## Which thickness of a film with (10-10) faces gives KAgBr2 (P-3m1) the required minimum direct gap

We search for the thickness of a film with (10-10) faces that brings the minimum direct gap of KAgBr2 (P-3m1) to 2.76 eV within 0.01 eV, using r2SCAN in VASP. The available runs cover 3.7, 7.3, 11 and 14.7 Å and no settings in between.

The first run, at 7.3 Å, gives 2.94 eV.

That lies above the target. One run cannot show which way to move, so the next run goes to 14.7 Å and gives 2.69 eV.

The runs at 7.3 Å and 14.7 Å enclose the target. A run at 11 Å, between the two, yields 2.76 eV.

That meets the target of 2.76 eV within the tolerance, and the search stops.